### Search for a chosen substitution energy among indium-doped crystals that contain germanium

Which of 10 indium-doped crystals that contain germanium has a substitution energy of 0.401 eV, within 0.060 eV? The substitution energy is calculated for one candidate at a time, with PBE in the unnamed code. For each candidate, the change in volume per atom was calculated earlier. These values appear below.

| candidate | crystal structure | defect | change in volume (%) |
|---|---|---|---|
| Ge | R-3 | In-doped, cell of 32 atoms | 1.2 |
| Cu2GeSe3 | Imm2 | In-doped, cell of 30 atoms | 1.1 |
| Si8GeC7 | Pm | In-doped, cell of 32 atoms | 2.8 |
| CoNiRuGe6 | P3m1 | In-doped, cell of 36 atoms | 0.6 |
| CaHgGeSe3 | P-6 | In-doped, cell of 36 atoms | -0.7 |
| SiGe4Sn3 | Cm | In-doped, cell of 32 atoms | -0.3 |
| Co2Ni2Si7Ge | Fmm2 | In-doped, cell of 24 atoms | 3.3 |
| SiGe11 | P3m1 | In-doped, cell of 48 atoms | 1.2 |
| Ge3Sn | R3m | In-doped, cell of 28 atoms | 1.6 |
| Si3Ge4Sn2C | Imm2 | In-doped, cell of 30 atoms | 1.9 |

Earlier results for indium-doped crystals that contain germanium show that those with a larger change in volume per atom mostly have a higher substitution energy. This trend guided the choice of candidates.

In-doped Si8GeC7 is calculated first. Its substitution energy comes out as 1.008 eV. This exceeds the target. In-doped Ge3Sn is chosen next, since its change in volume per atom of 1.6 % is smaller. The result is 0.718 eV. The last two results define a straight line. It reaches the target near a change in volume per atom of 0.3 %. In-doped CoNiRuGe6, with 0.6 %, is closest. It yields -0.105 eV. The value is too low. The search moves to a larger change in volume per atom. In-doped Ge, with 1.2 %, gives 0.392 eV. This is the crystal that was looked for. No further crystals were checked.